A search for a given band gap among films that contain magnesium

The goal is a band gap of 2.91 eV, within 0.10 eV. There are 12 films that contain magnesium to choose from, and each is calculated with PBE in VASP only when needed. Before starting, look at the mean nearest-neighbour distance of the candidates, which earlier calculations provide:

```
candidate,crystal structure,film,mean nearest-neighbour distance (Å)
Mg2Al3Pb(11-20),–,"9 Å, Pb at the surface",2.858
La2MgTiO6(010),P2_1/c,11.3 Å,2.044
MgZn2O3(010),Imm2,19.6 Å,1.969
Mg3ZnO4(100),–,"8 Å, Mg at the surface",2.114
BaMg2N2(110),P2/m,5.4 Å,2.160
MgSnO2(100),P4/nmm,4.7 Å,2.012
MgHg2SeS2(11-20),P3m1,4.3 Å,2.422
Mg2PCl(11-20),P3m1,4.0 Å,2.468
Li3Mg2(110),C2/m,9.1 Å,2.916
La9Mg2In(111),–,"9 Å, Mg at the surface",3.465
MgSiO3(001),C2/c,9.9 Å,1.695
MgSnTeC(11-20),R3m,5.8 Å,2.159
```

The choice is guided by earlier results for films that contain magnesium, where a smaller band gap is mostly found together with a larger mean nearest-neighbour distance. Starting with MgZn2O3(010), the result is 1.48 eV. That is too low, so the next candidate should have a smaller mean nearest-neighbour distance: MgSiO3(001), with 1.695 Å. It gives 2.99 eV. The search among the candidates therefore ends with this crystal, whose result lies within the tolerance.